Search among crystals of space group I-42d for a target band gap

This section records a search among 14 crystals of space group I-42d for one with a band gap of 1.30 eV, within 0.09 eV. Each candidate was calculated in turn with HSE06 in VASP 6.6.1. The crystal structures come from an earlier relaxation with PBEsol.

The table below gives the known mean atomic mass of every candidate.

| candidate | mean atomic mass (u) |
|---|---|
| ZrS2 | 51.8 |
| NaGaTe2 | 87.0 |
| TiS2 | 37.3 |
| Ga2AsP | 61.3 |
| TiZnN2 | 35.3 |
| LiInTe2 | 94.2 |
| CuBTe2 | 82.4 |
| InAlSb2 | 96.3 |
| AgInTe2 | 119.5 |
| CuPN2 | 30.6 |
| GeS2 | 45.6 |
| LiGaTe2 | 83.0 |
| CdGeAs2 | 83.7 |
| LiAlTe2 | 72.3 |

For crystals of space group I-42d, earlier results indicate that a higher mean atomic mass mostly goes with a smaller value of band gap, and I chose the candidates with this in mind.

My first calculation was for LiInTe2. The result is 2.31 eV. That is too high, so I turned next to a crystal with a higher mean atomic mass: AgInTe2, whose mean atomic mass is 119.5 u. It gives 0.91 eV. Since the result is too low, the next candidate has a lower mean atomic mass. I chose InAlSb2 (96.3 u), which gives 1.35 eV. This is the crystal sought, with a value that matches 1.30 eV within the tolerance.